The aim is to find the biaxial strain in the (0001) plane at which the volume per atom of Co3RuSi4 (R3) reaches 11.16 Å³, within 0.03 Å³. Calculations with MACE-MPA-0 in MACE 0.3.16 are used to answer this. Because the runs were restricted to -2, -1, 0, +1 and +2 %, intermediate settings are not considered here.

At +1 %, the initial calculation yields 11.57 Å³. As the result is too high and stretching a crystal usually gives it more volume, the search moves to 0 %. That run gives 11.42 Å³.

The last two runs, joined by a straight line, point to roughly -1.7 %. Since -2 % is the nearest setting available, it is calculated next and gives 11.15 Å³. In total three runs were needed, as this result falls within the tolerance.